**Reaching a target maximum zone-centre phonon frequency without LO shift for MgZnO2 (P-6m2) by varying the strain along [0001] under uniaxial stress**

This section asks which strain along [0001] under uniaxial stress gives MgZnO2 (P-6m2) a maximum zone-centre phonon frequency without LO shift of 512 cm⁻¹, within 1 cm⁻¹. Each run is a PET-OMAD-S calculation in UPET. Runs can be carried out at -0.8, 0, +0.8 and +1.6 % but not in between or beyond these settings.

At 0 %, the starting point, the result is 506 cm⁻¹.

Since the result is too low and the direction is not yet known, a second run at +1.6 % is needed. It yields 518 cm⁻¹.

A linear estimate through the two most recent results points to about +0.80 %. At +0.8 %, the nearest setting available, we get 512 cm⁻¹.

Since this lies within the tolerance, no further runs are needed.